This part asks at which share of P replaced by C the density of TaNbP2 (Pmm2) comes to 8.94 g/cm³, with a tolerance of 0.06 g/cm³. To answer this, calculations were run with PBEsol in SIESTA. Only a fixed set of settings is available for the runs, namely 0, 12.5, 62.5, 87.5 and 100 %.

The search starts at 100 %, where the result is 10.90 g/cm³.

Since the first result was too high and it came from the setting at the very end of the range, the search had to move in the only direction left. This led to 87.5 %, which gave 10.54 g/cm³.

The last two results suggest, using a straight line, that the target lies at about 32 %. The run at 12.5 %, the nearest available setting, gives 9.12 g/cm³.

Drawing a straight line through the last two results puts the target at about 3 %. The closest available setting is 0 %, and there the value is 8.96 g/cm³.

Since this lies within the tolerance, no further runs are needed.